The task is to find the biaxial strain in its plane at which TlI (single layer) has an ionisation energy of 5.32 eV, within 0.02 eV. The calculations are carried out with LDA in SIESTA. The runs are restricted to 0, +1.5, +3 and +6 %, and no other settings can be used.

Starting at 0 %, we obtain 5.18 eV. At the extreme setting the value is too low. With no setting further out to try, the search has to continue on the opposite side, and +1.5 % is the next candidate. Its result is 5.31 eV. This is within the tolerance, so the search stops here.